## On the choice of pressure that gives H2SeC4N (P2_1/c) a desired volume per atom

For H2SeC4N (P2_1/c), the aim is to find the pressure at which the volume per atom comes to 12.19 Å³ within 0.10 Å³. Calculations with r2SCAN+D3(BJ)-ATM, carried out in the unnamed plane-wave code, settle the matter. The search is confined to the settings 0, 0.5, 1 and 1.5 GPa, since these are the only ones at which a run can be made.

Starting at 0 GPa, one obtains 12.44 Å³.

It is known that pressure lowers the volume per atom. With the current value too high, this fixes the side on which the search must continue, and the run with 0.5 GPa returned 11.96 Å³.

With 0 GPa and 0.5 GPa adjacent among the available settings and their results lying on opposite sides of 12.19 Å³, no setting remains that could satisfy the tolerance. The nearest result, 11.96 Å³, comes from 0.5 GPa. A linear estimate between the two suggests that the target would be met at about 0.26 GPa.